## Finding the share of Se replaced by Te that gives Cd2SeS (P3m1) a chosen mean nearest-neighbour distance

The question here is at which share of Se replaced by Te the mean nearest-neighbour distance of Cd2SeS (P3m1) reaches 2.638 Å, within 0.003 Å. We answer it with calculations using PET-OMat-S in UPET. Keep in mind that runs exist for 0, 33.3, 66.7 and 100 % only.

The first run, at 66.7 %, gives 2.633 Å.

That is too low, and one run alone does not show which way to go, so a second run is made at 0 %. It gives 2.602 Å.

The change went the wrong way, so we reverse and run at 100 %, which yields 2.648 Å.

The search ends without a match. Between 66.7 % and 100 % the result crosses 2.638 Å, yet both miss the tolerance. 66.7 % comes closest, giving 2.633 Å. By linear interpolation, the target would be reached near 78 %.